### A search of crystals of space group I4/mmm for a given volume per atom

The task is to find, among 12 crystals of space group I4/mmm, one with a volume per atom of 13.966 Å³, within 0.400 Å³. Candidates are calculated one by one with MACE-MPA-0 in MACE. The following table gives the mean atomic mass, known in advance, for all candidates:

```
candidate      mean atomic mass (u)
Ta3NbRu4                     130.00
Sc2InN3                       41.13
TiVGe                         57.15
SrCdFeBi                     116.21
Sr3V2O7                       39.73
VPt3                         159.05
Zr2AlN3                       41.91
BaMn2P2                       61.83
Sr3SeO2                       62.30
Ti3Cu4                        56.83
Sr4ZrHfTi2O12                 45.40
CuPd2                         92.13
```

Earlier work on crystals of space group I4/mmm links mean atomic mass to volume per atom. A higher mean atomic mass mostly comes with a larger volume per atom. The choice of candidates follows this.

For the first candidate, Zr2AlN3, the volume per atom is 11.362 Å³.

The result is below the target, so we pick a crystal with a higher mean atomic mass. This is Sr3SeO2, with 62.30 u. It yields 23.225 Å³.

Drawing a straight line through the last two points gives a mean atomic mass near 46.39 u. Sr4ZrHfTi2O12, at 45.40 u, is the nearest remaining choice. It yields 13.352 Å³.

This is too low. The next candidate should have a higher mean atomic mass. Ti3Cu4, at 56.83 u, gives 14.022 Å³.

This crystal is the one we were looking for. The search ends after four runs.